The task is to pick out, from 10 films with (100) faces, one that has an ionisation energy of 4.7 eV within 0.1 eV. We calculate the ionisation energy for a single candidate at a time with PBEsol, run in Quantum ESPRESSO 7.5.

Earlier calculations have already provided the mean nearest-neighbour distance for every candidate, as shown in the table below.

| candidate | crystal structure | film | mean nearest-neighbour distance (Å) |
|---|---|---|---|
| Pb4TeSe2S(100) | C2/m | 7.1 Å | 2.836 |
| RbAuO2(100) | Cmcm | 7.1 Å | 2.177 |
| Li2CN2(100) | I4/mmm | 5.5 Å | 1.537 |
| GaInO3(100) | C2/m | 6.4 Å | 1.914 |
| La2BiN(100) | P4/nmm | 4.8 Å | 2.469 |
| SiO2(100) | P2_1 | 13.1 Å | 1.589 |
| GaIn4P5(100) | Imm2 | 8.2 Å | 2.451 |
| Ba2Sr2P2O(100) | I4/mmm | 9.6 Å | 2.750 |
| BaSrZr2O6(100) | I-42m | 8.7 Å | 2.130 |
| BaSrHf2O6(100) | I-42m | 8.7 Å | 2.122 |

Earlier results for films with (100) faces show that those with a larger mean nearest-neighbour distance mostly have a lower ionisation energy, and we can use this to guide our choice.

1. A first calculation for BaSrHf2O6(100) gives 5.8 eV.
2. The result is too high. Following our rule, we turn to La2BiN(100), which has a larger mean nearest-neighbour distance of 2.469 Å, and obtain 3.1 eV.
3. A linear estimate from the last two results gives a mean nearest-neighbour distance of about 2.263 Å. The closest remaining candidate is RbAuO2(100), at 2.177 Å. The result is 3.7 eV.
4. That falls short of the target, so we move to a smaller mean nearest-neighbour distance and calculate BaSrZr2O6(100) (2.130 Å). The result is 5.8 eV.

This is where the search finishes, and it finishes without finding the crystal we wanted. From what we have learned so far, and following the rule behind the search, its mean nearest-neighbour distance ought to fall between 2.130 Å and 2.177 Å. None of the remaining candidates has a mean nearest-neighbour distance in that interval, so no further runs are needed. For reference, the best result came from RbAuO2(100), at 3.7 eV.